### Searching crystals that contain hafnium for a target maximum zone-centre phonon frequency without LO shift

For 15 crystals that contain hafnium, PBEsol calculations in VASP 6.6.1 determine the maximum zone-centre phonon frequency without LO shift one crystal at a time until one matches 260.3 cm⁻¹ within 40.0 cm⁻¹. Each candidate already has a mean nearest-neighbour distance from earlier calculations. The table collects these values.

```
candidate	structure	mean nearest-neighbour distance (Å)
HfO2	P4_2/mnm	2.0757
ScHf2TaO8	I-4	2.0013
HfTiO4	P4/mmm	2.1124
RbCaHfNbO6	F-43m	2.1661
HfNi2Si2	I4/mmm	2.3650
HfTaCN	P4/mmm	2.2293
HfSiO4	P-6m2	1.6985
HfZn	CsCl type	2.8187
HfS2	Fd-3m	2.5281
HfNiSi	Pnma	2.4449
MgHfB2O6	R-3	1.5269
CaHfN2	R-3m	2.2808
Hf2CoAuSn2	R3m	2.5928
HfSiSe4	I4_1/amd	2.3503
Zr4HfN5	I4/m	2.2522
```

In earlier results, crystals that contain hafnium whose mean nearest-neighbour distance is larger mostly show a maximum zone-centre phonon frequency without LO shift that is lower. The choice of candidates relies on this.

HfTaCN comes first and gives a maximum zone-centre phonon frequency without LO shift of 615.6 cm⁻¹. That is too high, so the next candidate has a larger mean nearest-neighbour distance: HfS2, at 2.5281 Å. It gives 330.1 cm⁻¹. A linear estimate through the last two results gives a mean nearest-neighbour distance of about 2.6012 Å for the target. Hf2CoAuSn2, at 2.5928 Å, comes closest among those left and yields 253.7 cm⁻¹. This crystal meets the target, and the search ends.